## What thickness of a film with (100) faces gives LiFeP (P4/nmm) the surface energy we are after

We set out to find which thickness of a film with (100) faces gives LiFeP (P4/nmm) a surface energy of 1.32 J/m², within 0.01 J/m², by calculating with SevenNet-0 in SevenNet 0.13.0. Only certain settings are open to the calculations here, namely 3.7, 5.5, 7.3 and 9.2 Å.

Starting at 7.3 Å, we obtain 1.17 J/m².

So far the value is too low, and with a single run there is no telling which direction helps. At 3.7 Å, the second run gives 1.31 J/m². Close enough to the target of 1.32 J/m², that result ends the search.